Setting the volume per atom of TaNbIn2Fe4 (R-3m) by biaxial strain in the (0001) plane

At what biaxial strain in the (0001) plane does the volume per atom of TaNbIn2Fe4 (R-3m) reach 14.3 Å³, within 0.1 Å³? We answer this with PET-OMAD-S calculations in UPET. Only -1.2, 0, +1.2 and +2.4 % can be used as settings for the runs.

At 0 % the result is 13.8 Å³.

Because stretching a crystal usually gives it more volume, a result that is too low calls for a move towards +1.2 %. That run gives 14.1 Å³.

From the last two runs, a linear estimate gives roughly +2.0 %. The run at +2.4 %, the closest available, yields 14.3 Å³.

That is within the tolerance of the target, so the search stops here.